This section describes a search for the strain along [001] under uniaxial stress that brings the minimum direct gap of ScInN2 (P4/mmm) to 0.978 eV, within a tolerance of 0.006 eV. All runs used WC in FLEUR. Before these calculations, the structures were relaxed with a different method, PBEsol. The setting can take only the values -1.5, -0.75, 0, +0.75 and +1.5 %, and no other values were available for the calculations.

We started at 0 %, which gives 0.922 eV.

This is too low, and a single run does not show in which direction to move, so a second run was made at +0.75 %. It gives 0.891 eV.

Fitting a straight line to the last two points gives an estimate of about -1.35 %. The next run is at the nearest available setting, -1.5 %, and gives 0.982 eV.

With this, the target of 0.978 eV is met within the tolerance, and the search is finished after three runs.

To make the procedure easier to follow, the runs described above are listed here in the order they were made.

```
strain (%),minimum direct gap (eV)
0,0.922
0.75,0.891
-1.5,0.982
```